Calculations with SevenNet at the SevenNet-0 level were used to find the share of Ge replaced by C for which the bulk modulus of Ge (diamond) lies within 20.00 GPa of 34.61 GPa. Only a fixed set of settings could be run, namely 0, 50, 87.5 and 100 %.

At 87.5 %, the first calculation yielded 248.40 GPa.

The result lay above the target, and with only one run the direction was unclear. A run at 0 % gave 43.18 GPa.

This falls within the tolerance, and the search was complete.